Screening crystals that contain titanium by Young's modulus

Among 13 crystals that contain titanium, we want one whose Young's modulus is 167.10 GPa, within 10.00 GPa. The Young's modulus is calculated for each candidate in turn, with PET-OMat-S in UPET 0.3.1.

From earlier calculations, the candidates have the following values of formation energy:

| candidate | structure | formation energy (eV/atom) |
|---|---|---|
| Ti4Al7Rh | Pmmm | -0.490 |
| TiVW2N2 | C222 | -0.599 |
| Ti3Co4Ag | R-3m | -0.258 |
| HfTiV2Si8 | Cm | -0.407 |
| ZrHf2TiC2N2 | P3m1 | -1.219 |
| Hf2Ti3C2N3 | R3m | -1.434 |
| HfTi2Te3 | P-62c | -0.633 |
| Ti2Ru3W | P4/mmm | -0.420 |
| TiNb2Mo3 | P4/mmm | -0.070 |
| TiNbVN3 | P-6m2 | -1.260 |
| Ti2CrN3 | I4/mmm | -1.336 |
| TiPbN2 | R-3m | -0.427 |
| Ti8Mn4Be3Os | Pm-3m | -0.296 |

Within crystals that contain titanium, the Young's modulus is mostly lower when the formation energy is higher, based on earlier results. We lean on that here.

The first candidate is TiVW2N2, and its Young's modulus comes out at 219.99 GPa.

Too high. Next is HfTiV2Si8, whose formation energy is higher at -0.407 eV/atom, and it gives 214.46 GPa.

Since the value is too high, we try Ti3Co4Ag, which has a higher formation energy of -0.258 eV/atom. Result: 136.24 GPa.

A straight line through the last two results puts the target at a formation energy of about -0.317 eV/atom. Of the crystals left, Ti8Mn4Be3Os comes nearest, at -0.296 eV/atom, and it gives 171.03 GPa.

This crystal fits the requirement, which wraps up the search after four runs.